Among 11 crystals that contain cobalt, a crystal with a minimum optical phonon frequency of 80.1 cm⁻¹, within 6.0 cm⁻¹, is sought. Candidates are calculated one after the other with HSE06 in the unnamed code.

For each candidate, the volume per atom has been determined in earlier calculations. These values are collected in the table below.

```
candidate   structure  volume per atom (Å³)
LiCo2Ge       Heusler                10.478
VCo2Si2        I4/mmm                11.912
Al2CoNi       Heusler                11.904
CoSn        NiAs type                16.410
CoCuAgSn         Pmmm                14.901
Ti3Co2Cu       P4/mmm                13.240
MnCoAuGe        F-43m                15.473
CoPd3Si8        Pm-3m                14.777
AlGa2Co2        P-3m1                13.199
Al4Co2CuRu     I4/mmm                12.117
Nb2Co3Mo         R-3m                13.409
```

For crystals that contain cobalt, it is known from earlier results that a larger volume per atom mostly goes with a lower minimum optical phonon frequency. Candidates are chosen with this in mind. A first calculation was made for VCo2Si2, giving 128.2 cm⁻¹. The last result lies above the target, which points to a crystal with a larger volume per atom. Nb2Co3Mo, at 13.409 Å³, produces 82.1 cm⁻¹. This is the crystal that was looked for, and no further candidates are examined. In total, two runs were required.